## Crystal selection by density of states near the Fermi level among crystals that contain phosphorus

Using CP2K 2026.2 and LDA, the density of states near the Fermi level is calculated for candidates from a set of 10 crystals that contain phosphorus, one at a time, until a value within 0.020 states/eV per atom of 0.661 states/eV per atom is found. The crystal structures were relaxed beforehand with PBE+D3(BJ).

Candidates and their known mean atomic mass:

| candidate | mean atomic mass (u) |
|---|---|
| TiPS3 (R-3) | 35.00 |
| BSbP2 (P-3m1) | 48.63 |
| Fe2PBr (P4mm) | 55.64 |
| Mo2PS2 (R-3m) | 57.40 |
| V2AsPS6 (Cm) | 40.01 |
| NiPS3 (C2/m) | 37.17 |
| VPSe2S2 (P3m1) | 50.66 |
| MoPF (P-6m2) | 48.64 |
| In2B3PN4 (R3m) | 34.91 |
| Ga2B3PN4 (R3m) | 25.89 |

Among crystals that contain phosphorus, a higher mean atomic mass has mostly gone with a higher density of states near the Fermi level in earlier results. The next candidate is chosen on this basis.

The search begins with BSbP2, which gives 0.277 states/eV per atom.

The value is too low. Mo2PS2, with its higher mean atomic mass of 57.40 u, is calculated next and yields 0.654 states/eV per atom.

The search is complete: the crystal sought has been identified after two runs.